Search over 12 germanium-doped crystals. Target substitution energy: 2.119 eV within 0.100 eV. Each candidate is a separate PBEsol calculation in VASP 6.6.1. Table of changes in volume per atom, one per candidate, from earlier calculations:

<table>
<tr><th>candidate</th><th>crystal structure</th><th>defect</th><th>change in volume (%)</th></tr>
<tr><td>Si3N4</td><td>P31c</td><td>Ge-doped, cell of 28 atoms</td><td>3.887</td></tr>
<tr><td>GaIn3S6</td><td>R3</td><td>Ge-doped, cell of 30 atoms</td><td>−0.761</td></tr>
<tr><td>SiN2</td><td>Pa-3</td><td>Ge-doped, cell of 24 atoms</td><td>1.996</td></tr>
<tr><td>In3P2N</td><td>Pm</td><td>Ge-doped, cell of 24 atoms</td><td>5.445</td></tr>
<tr><td>Na2Mg2SbAs</td><td>Pmma</td><td>Ge-doped, cell of 24 atoms</td><td>−1.941</td></tr>
<tr><td>TiSb2</td><td>I4/mcm</td><td>Ge-doped, cell of 24 atoms</td><td>−1.286</td></tr>
<tr><td>Al4SbAs2P</td><td>Pm</td><td>Ge-doped, cell of 32 atoms</td><td>−1.534</td></tr>
<tr><td>CuInS2</td><td>P6_3/mmc</td><td>Ge-doped, cell of 32 atoms</td><td>−1.139</td></tr>
<tr><td>AlInSbN</td><td>R3m</td><td>Ge-doped, cell of 28 atoms</td><td>−2.286</td></tr>
<tr><td>Ti2NbAl9</td><td>C2/m</td><td>Ge-doped, cell of 36 atoms</td><td>−0.295</td></tr>
<tr><td>Al4C3</td><td>R-3m</td><td>Ge-doped, cell of 28 atoms</td><td>0.036</td></tr>
<tr><td>Na2CdSiO4</td><td>C222_1</td><td>Ge-doped, cell of 32 atoms</td><td>1.483</td></tr>
</table>

The search relies on earlier results for germanium-doped crystals. In these, the substitution energy is mostly higher where the change in volume per atom is larger. Ge-doped Na2Mg2SbAs is calculated first. It gives 1.413 eV. The result is below the target. Ge-doped CuInS2 has a larger change in volume per atom (−1.139 %) and is tried next. It gives 1.189 eV. The result for Ge-doped CuInS2 moved away from the target, against the rule of thumb. The change in volume per atom is not all that counts. The search goes on. To raise the result, we choose Ge-doped Al4C3, whose change in volume per atom of 0.036 % is larger. The calculation gives 2.149 eV. This is the crystal that was looked for. The search ends here.